### Matching a required mean nearest-neighbour distance among crystals of four elements

Here the task is to find, among 10 crystals of four elements, a crystal with a mean nearest-neighbour distance of 2.2105 Å, within 0.0200 Å. The mean nearest-neighbour distance is calculated in VASP 6.6.1 with r2SCAN, candidate by candidate.

Below, each candidate is listed with its mean atomic mass, which is already known.

```json
[
  {"candidate": "Ga6Sb2AsP3 (Pm)", "mean atomic mass (u)": 69.14},
  {"candidate": "V3Pd3Pt2Ge2 (P3m1)", "mean atomic mass (u)": 100.75},
  {"candidate": "MgSnAsP (I2_12_12_1)", "mean atomic mass (u)": 62.23},
  {"candidate": "Zn2SnPbAs4 (Ama2)", "mean atomic mass (u)": 94.54},
  {"candidate": "HgGeSnO (R3m)", "mean atomic mass (u)": 101.98},
  {"candidate": "Mg3HgSe2S2 (Pmm2)", "mean atomic mass (u)": 61.95},
  {"candidate": "K6SbPTe8 (Amm2)", "mean atomic mass (u)": 88.01},
  {"candidate": "CdAg2SiTe4 (Ama2)", "mean atomic mass (u)": 108.33},
  {"candidate": "ZnGa2GeO6 (P4/mmm)", "mean atomic mass (u)": 37.34},
  {"candidate": "W2SiGeTe8 (Pmmm)", "mean atomic mass (u)": 124.10}
]
```

The choice of candidates rests on earlier results for crystals of four elements: in these, a higher mean atomic mass usually comes with a larger mean nearest-neighbour distance.

The search starts with MgSnAsP, which gives 2.5560 Å. To bring the value down, a crystal with a lower mean atomic mass is needed. ZnGa2GeO6, with 37.34 u, gives 1.9669 Å. To raise the value, a crystal with a higher mean atomic mass is needed. Mg3HgSe2S2, with 61.95 u, gives 2.5025 Å. Across three runs, the search narrowed the mean atomic mass of the wanted crystal to the interval from 37.34 u to 61.95 u, as the results and the guiding rule require. The candidate list holds no untried crystal in that interval, and the search ends without a result. The closest value obtained was that of ZnGa2GeO6, 1.9669 Å.